H4CSN2 (Pnma): which pressure gave the minimum direct gap we were after

The question was at which pressure the minimum direct gap of H4CSN2 (Pnma) would reach 5.048 eV, within 0.060 eV, and we answered it with DD-r2SCANH calculations in the unnamed plane-wave code. Before any of this, the crystal structures had been relaxed with HSE06+D3. Only the settings 0, 2, 4, 6 and 8 GPa are admissible for the calculations.

We started at 0 GPa and got 6.303 eV. That first run, at the outermost setting, gave a value that was too high. Nothing lay past it, so we went the other way to 4 GPa, and the result was 5.471 eV.

Going by a straight line through the two latest results, the target sat at roughly 6.0 GPa. The closest setting on offer was 6 GPa, which came out at 5.265 eV. From the last two runs, a linear estimate gave about 8.1 GPa. We could not run exactly there, so we took 8 GPa and got 5.086 eV. That was within the tolerance, so we stopped there.